Below, 15 crystals of three elements are examined one at a time until one has a minimum direct gap within 0.100 eV of 2.990 eV. Each minimum direct gap is calculated with r2SCAN in GPAW. The crystal structures were relaxed beforehand with a different method, PBEsol. The mean atomic mass of each candidate is already known and is listed below.

| candidate | mean atomic mass (u) |
|---|---|
| InAlN2 (P-4m2) | 42 |
| Li2MoO4 (spinel) | 25 |
| KFeSe2 (C2/c) | 63 |
| YVO4 (I4_1/a) | 34 |
| RbBr2Cl (P4/mmm) | 70 |
| K2PtF6 (P-3m1) | 43 |
| RbAgO (P4/nmm) | 70 |
| WBi2O6 (Aea2) | 78 |
| CaCrO4 (I4_1/amd) | 26 |
| ZrHfO4 (Cmmm) | 56 |
| LaNbO4 (P-4m2) | 49 |
| Mg2SeS (R-3m) | 40 |
| MgZnSe2 (P3m1) | 62 |
| GaIn2N3 (P-3m1) | 57 |
| HfTiO4 (I-4m2) | 48 |

Among crystals of three elements, a higher mean atomic mass has mostly gone with a smaller minimum direct gap in earlier results. We use this to pick the next candidate.

First we calculate MgZnSe2, which gives 2.275 eV. Since the value falls short of the target, LaNbO4 was taken next because of its lower mean atomic mass of 49 u. The result is 2.418 eV. Too low. Moving to a lower mean atomic mass, the search takes Mg2SeS, at 40 u, which returns 3.483 eV. From a linear estimate based on the last two results, the target should lie at a mean atomic mass of roughly 44 u. We take K2PtF6, whose mean atomic mass of 43 u is nearest, and get 3.105 eV. The value is too high, which points to a higher mean atomic mass. The next choice, HfTiO4 at 48 u, yields 2.965 eV. That matches the target of 2.990 eV, so this crystal is the one sought.